## Searching crystals that contain sodium for a wanted maximum zone-centre phonon frequency without LO shift

There are 11 crystals that contain sodium to choose from. We look for one with a maximum zone-centre phonon frequency without LO shift of 153.77 cm⁻¹, within 4.00 cm⁻¹. The maximum zone-centre phonon frequency without LO shift is calculated with r2SCAN in GPAW, one candidate at a time. The mean nearest-neighbour distance of each candidate was calculated earlier. The next table gives these values.

\begin{tabular}{lrr}
\hline
candidate & structure & mean nearest-neighbour distance (Å) \\
\hline
NaCu2 & cubic Laves & 2.68 \\
NaGe3 & Cu3Au type & 3.00 \\
Na3As & Fm-3m & 3.07 \\
Na3BiSe4 & I-43m & 2.78 \\
NaAu2 & cubic Laves & 2.95 \\
NaBiS2 & R-3m & 2.86 \\
CsNa2Bi & Heusler & 3.55 \\
Na3Bi & Fm-3m & 3.29 \\
NaLi5Bi2 & P3m1 & 2.84 \\
NaAu3Se2 & P-3m1 & 2.66 \\
NaPb & P4/mmm & 3.33 \\
\hline
\end{tabular}

We know something about crystals that contain sodium from earlier results. When their mean nearest-neighbour distance rises, their maximum zone-centre phonon frequency without LO shift mostly falls. So a candidate with a larger mean nearest-neighbour distance likely has a lower maximum zone-centre phonon frequency without LO shift.

Na3As is calculated first. Its maximum zone-centre phonon frequency without LO shift is 183.91 cm⁻¹. This is too high. So we pick a crystal with a larger mean nearest-neighbour distance: Na3Bi, with 3.29 Å. It gives 161.50 cm⁻¹. Draw a straight line through the last two points. It meets the target at a mean nearest-neighbour distance of about 3.37 Å. We take NaPb, with 3.33 Å, which gives 158.49 cm⁻¹. The result is above the target. The next candidate should have a larger mean nearest-neighbour distance. We take CsNa2Bi, whose mean nearest-neighbour distance is 3.55 Å. It gives 125.21 cm⁻¹. The search ends here without a match. Based on the results so far and the rule that guided the search, the wanted crystal should have a mean nearest-neighbour distance between 3.33 Å and 3.55 Å. None of the untried candidates has a mean nearest-neighbour distance in that range. The closest result was that of NaPb, with 158.49 cm⁻¹. The search took four runs in total.